Our question is this: which biaxial strain in the (0001) plane brings the strain normal to the plane of Zr4TeSe6S (P3m1) to 0.402 %, to within 0.040 %? To find out, we run calculations with PBE+D3(BJ) in VASP. One practical point before we go on: calculations can be done only at -1, -0.5, +0.5 and +1 %.

For a start, we try +1 %, which gives -0.451 %. Our result is too low, so we need to move the setting. We know that a crystal that is stretched in a plane usually gets thinner across it. That points us to +0.5 %, which gives -0.222 %.

With a straight line through the two latest results, we expect the target near -0.86 %. The nearest setting we have is -1 %, and there we get 0.403 %. Good, that lies within the tolerance of the target value. The search ends here.